### A worked example: screening crystals of space group P3m1 by elastic constant C33

Which of these 11 crystals of space group P3m1 has an elastic constant C33 of 129 GPa, to within 8 GPa? To find out, we calculate the elastic constant C33 for one candidate at a time, using MACE-MPA-0 in MACE. For each candidate, the volume per atom is already known from earlier calculations. The table that follows lists them.

\begin{tabular}{lr}
\hline
candidate & volume per atom (Å³) \\
\hline
Zn6TeSe4S & 24.12 \\
AlGa2As2P & 22.56 \\
Al2Ni2Cu & 13.57 \\
Co3Ni4Cu & 11.06 \\
SrCd2SbP & 27.86 \\
HfVC & 13.49 \\
CoCuMo2 & 13.96 \\
La2LuScO6 & 14.45 \\
NbMoSi & 16.11 \\
HfSi4Ge2C3 & 14.11 \\
Si3GeSn2 & 25.61 \\
\hline
\end{tabular}

Let us use what is already known about crystals of space group P3m1. For these crystals, earlier results show that a larger volume per atom mostly comes with a lower elastic constant C33, and this helps us decide which candidate to try.

1. To begin, we calculate Co3Ni4Cu and obtain an elastic constant C33 of 346 GPa.
2. The result is above the target. Moving to a larger volume per atom leads to Si3GeSn2, whose volume per atom is 25.61 Å³. The calculation gives 124 GPa.

This falls within the tolerance, so the search is complete after two runs, and this crystal is our answer.